Runs with HSE06 in VASP 6.6.1 are used to find the strain along [001] under uniaxial stress at which SiO2 (Pna2_1) reaches a minimum direct gap of 7.34 eV. A deviation of up to 0.01 eV is accepted. Structure relaxation was done separately, with PBEsol. We can run at 0, +1.2, +2.4 and +3.6 %. No other settings are possible.

At 0 %, the first run yields 7.51 eV. The first run sat at the edge of the available settings. Its value came out too high. All remaining candidates lie on one side, and +2.4 % is next. It yields 7.40 eV. A straight line through the last two runs reaches the target at about +3.7 %. The nearest available setting is +3.6 %. It gives 7.34 eV. The result lies within the tolerance. No further runs are needed.